The task here is to find the strain along [100] under uniaxial stress at which the mean nearest-neighbour distance of CaTi2PbO6 (P4mm) comes to 1.979 Å, within 0.001 Å. We answer it by calculation with r2SCAN in the unnamed code. Calculations are available only at the following settings: -1.5, -1, -0.5 and 0 %.

The search starts at 0 %, where the calculation gives 1.985 Å. The value so far is too high. Since stretching a crystal usually moves its atoms apart, the next setting lies on the side that corrects this, and it is -0.5 %. It gives 1.983 Å. By a linear estimate from the two latest runs the target lies at about -1.50 %, so the next run is made at -1.5 %, the nearest setting available. It gives 1.975 Å. The last two runs, joined by a straight line, point to roughly -1.00 %. At -1 %, the nearest available setting, the result is 1.979 Å. This is close enough to the target, and no further run is needed.